# Tuning the in-plane stress of BaCaTi2O6 (Fm-3m) by biaxial strain in the (111) plane

Using SevenNet 0.13.0 and SevenNet-0, a series of runs was performed on BaCaTi2O6 (Fm-3m) to locate the biaxial strain in the (111) plane at which its in-plane stress equals 2.539 GPa within 0.500 GPa. The available settings are limited to -1.5, -0.75, +0.75 and +1.5 %.

A first calculation at −0.75 % gives a value of −2.561 GPa.

So far the value is too low. It is known that more stretching needs more tensile stress. The search therefore continues with +1.5 %, and the result is 4.848 GPa.

According to a straight line through the last two values, the target should be met at roughly +0.80 %. The run at +0.75 %, the nearest setting available, gives 2.466 GPa.

The tolerance is satisfied with this run, which concludes the search after three runs.